**Density of states near the Fermi level across a set of films with (010) faces that contain silicon**

Which of 8 films with (010) faces that contain silicon has a density of states near the Fermi level of 0.816 states/eV per atom, within 0.008 states/eV per atom? The density of states near the Fermi level is calculated with PBEsol in GPAW, one candidate at a time.

Values of the mean nearest-neighbour distance for all candidates were available from earlier calculations and are collected below.

| candidate | crystal structure | film | mean nearest-neighbour distance (Å) |
|---|---|---|---|
| TiPtSi2(010) | Pmn2_1 | 16.4 Å | 2.50 |
| W2Si3Ge(010) | Amm2 | 6.9 Å | 2.54 |
| Si2Ge3Pb(010) | Imm2 | 18.4 Å | 2.46 |
| Zr3Ru2WSi3(010) | Amm2 | 11.8 Å | 2.55 |
| SiGeP2(010) | Cm | 5.2 Å | 2.31 |
| HfTiSi2(010) | Pmc2_1 | 10.2 Å | 2.50 |
| TiNbSi2(010) | Cmmm | 6.7 Å | 2.57 |
| TiPdSi2(010) | Pmc2_1 | 9.5 Å | 2.42 |

The choice is guided by earlier results for films with (010) faces that contain silicon, in which a larger mean nearest-neighbour distance mostly coincides with a higher density of states near the Fermi level.

The search begins with Si2Ge3Pb(010). Its density of states near the Fermi level is 0.172 states/eV per atom. Being below the target, this calls for a larger mean nearest-neighbour distance. TiNbSi2(010), at 2.57 Å, gives 0.819 states/eV per atom. This result lies within the tolerance, so this crystal is the one looked for.